Calculations with PBE in VASP 6.6.1 are used to identify which of 14 crystals of two elements has an elastic constant C11 of 249.18 GPa, within 20.00 GPa. The candidates are treated one at a time. The mean nearest-neighbour distance of each candidate is known from earlier calculations and is listed below.

| candidate | mean nearest-neighbour distance (Å) |
|---|---|
| TaIr3 (Cu3Au type) | 2.775 |
| Zn3Au (Cu3Au type) | 2.801 |
| NiAs2 (Pa-3) | 2.406 |
| Mg3In (Cu3Au type) | 3.182 |
| MgF2 (fluorite) | 2.158 |
| Co3Pd (Cu3Au type) | 2.578 |
| K2S (antifluorite) | 3.233 |
| GeO2 (Fd-3m) | 1.731 |
| GeSn (wurtzite) | 2.686 |
| RhRu3 (P-6m2) | 2.650 |
| CuI (wurtzite) | 2.632 |
| Ag2Cl (CdI2 type) | 2.794 |
| SrSe (rock salt) | 3.151 |
| Ta3Al5 (P4/mmm) | 2.810 |

Earlier results for crystals of two elements show that those with a larger mean nearest-neighbour distance mostly have a lower elastic constant C11. This guides the choice of candidates. The first crystal calculated is CuI, with the result 60.19 GPa. With the value too low, MgF2 is chosen next for its smaller mean nearest-neighbour distance of 2.158 Å. Its result is 271.34 GPa. Since the value is too high, a candidate with a larger mean nearest-neighbour distance follows, namely NiAs2 with 2.406 Å. The calculation gives 238.57 GPa. This crystal is therefore the one sought, and the search ends.